# Finding the biaxial strain in the (0001) plane that gives GaBP2 (R3m) a chosen mean nearest-neighbour distance

The aim is to find the biaxial strain in the (0001) plane at which the mean nearest-neighbour distance of GaBP2 (R3m) reaches 2.0875 Å, within 0.0010 Å. Calculations with PBE+D3(BJ) in VASP answer this. Each calculation must use one of the settings 0, +1, +2 and +3 %. Settings outside this list are not available.

A first calculation is made at +1 %. It yields 2.0728 Å. It is known that stretching a crystal usually moves its atoms apart. With the current value too low, this fixes the side on which the next setting lies. The run at +2 % gave 2.0802 Å. A linear estimate from the last two results points to about +3.0 %. The run at +3 %, the closest available setting, gives 2.0876 Å. This value is within the tolerance. The search ends after three runs.

For reference, the following table gathers the runs in their original order.

| strain (%) | mean nearest-neighbour distance (Å) |
|---|---|
| 1 | 2.0728 |
| 2 | 2.0802 |
| 3 | 2.0876 |